### Screening sheets that contain platinum for a target band gap

The task is to find a crystal with a band gap of 0.835 eV among 13 sheets that contain platinum. A result within 0.060 eV counts. We run PBE in GPAW 26.7.0, one candidate at a time. Each candidate's mean nearest-neighbour distance is known from earlier calculations. The table lists them.

```
candidate	mean nearest-neighbour distance (Å)
VPt2Te6	2.70
Pt2SnPbSe5S3	2.52
PtO2	2.05
PtMoTe4	2.69
Hf2Pt2Te4SeS3	2.56
Zr2Pt2SeS7	2.45
Pt3GeSe4	2.50
ZrPtTe2S2	2.55
TiPtSe4	2.55
Pt2SeS3	2.42
Zr2PtSnS8	2.48
Pt2SnSe6	2.55
Zr2PtSnSe8	2.61
```

Here a rule from sheets that contain platinum helps. As the mean nearest-neighbour distance goes up, the band gap mostly goes down in these crystals. We choose accordingly. The first candidate is VPt2Te6. Its band gap comes out at 0.000 eV. Since the value is too low, a crystal with a smaller mean nearest-neighbour distance is chosen next. This is Zr2PtSnS8, with 2.48 Å, and it gives 0.949 eV. Fit a straight line to the last two points. The target falls at a mean nearest-neighbour distance of roughly 2.51 Å. We pick Pt3GeSe4 (2.50 Å), the nearest one left. We get 0.226 eV. So far, nothing fits. Our rule, applied to the results, narrows the mean nearest-neighbour distance to the range from 2.48 Å to 2.50 Å. We have no untried crystal in that range. The best we found was Zr2PtSnS8, at 0.949 eV.